Candidates are 13 crystals that contain barium. Want maximum zone-centre phonon frequency without LO shift at 120.70 cm⁻¹, within 20.00 cm⁻¹. MACE-MPA-0 in MACE 0.3.16, one at a time. Each candidate already has a calculated bulk modulus. The values are below.

```json
[
  {"candidate": "BaNb2SnO6 (P4/mmm)", "bulk modulus (GPa)": 175},
  {"candidate": "Ba3GeSe4 (Pm-3m)", "bulk modulus (GPa)": 43},
  {"candidate": "Ba2ZnHgO4 (P2)", "bulk modulus (GPa)": 64},
  {"candidate": "Ba3ZnO (Pm-3m)", "bulk modulus (GPa)": 27},
  {"candidate": "Ba4CaSn5O15 (P4/mmm)", "bulk modulus (GPa)": 137},
  {"candidate": "Ba3Ta2PbO9 (P-3m1)", "bulk modulus (GPa)": 110},
  {"candidate": "Ba10Al10InSn (Pmm2)", "bulk modulus (GPa)": 30},
  {"candidate": "BaCaRu2O6 (P4/mmm)", "bulk modulus (GPa)": 168},
  {"candidate": "BaLiP (P-62m)", "bulk modulus (GPa)": 38},
  {"candidate": "Ba3GeO (Pm-3m)", "bulk modulus (GPa)": 41},
  {"candidate": "Ba2HfRuO6 (Fm-3m)", "bulk modulus (GPa)": 167},
  {"candidate": "BaAu4P2 (R-3m)", "bulk modulus (GPa)": 70},
  {"candidate": "Ba3ZrHf2O9 (P-3m1)", "bulk modulus (GPa)": 156}
]
```

We pick using a trend seen before in crystals that contain barium. Those with a higher bulk modulus mostly have a higher maximum zone-centre phonon frequency without LO shift. The trend is not assumed beyond crystals that contain barium.

First candidate: Ba10Al10InSn. Maximum zone-centre phonon frequency without LO shift: 267.27 cm⁻¹. Over target, so lower bulk modulus next. Candidate Ba3ZnO, bulk modulus 27 GPa. Result: 125.59 cm⁻¹. This crystal is the one we wanted. Search done after two runs.